Which of 14 crystals of space group Imm2 has a minimum direct gap of 1.488 eV, within 0.100 eV? The minimum direct gap is calculated with LDA in GPAW, one candidate at a time. Atomic positions and cells were first relaxed with PBEsol.

The mean atomic mass of each candidate is already known:

```
candidate     mean atomic mass (u)
LuScInN3                        63
LaLuAl2O6                       46
YScGaN3                         41
SnSiO4                          35
ZrTiSnPbO6                      56
AlGaInAs3                       73
AlIn2N3                         50
BaSrTi2O6                       42
Zn2CdSeS2                       64
CsRbIn2BrCl5                    71
AlGa2As2P                       58
ScAl2InO6                       31
BaHfAl2O6                       47
SrHfAl2O6                       42
```

Earlier results for crystals of space group Imm2 suggest that a higher mean atomic mass usually comes with a smaller minimum direct gap. The search uses this.

Starting with AlIn2N3 gives 0.580 eV. The result falls short of the target, so a crystal with a lower mean atomic mass follows. YScGaN3, with 41 u, gives 1.541 eV. A match. Search finished after two runs.